For HgSnPb2 (Cm), the density should be 11.95 g/cm³, within 0.06 g/cm³. Which pressure gives this? PBEsol calculations in VASP 6.6.1 are used to find out. The available settings are 0, 1.5, 3, 4.5 and 6 GPa, and no others.

We begin at 1.5 GPa and get 11.38 g/cm³.

The value so far is too low. We know that pressure raises the density. So the next setting is 4.5 GPa. It gives 11.93 g/cm³.

This is within the tolerance of the target value. We stop here after two runs.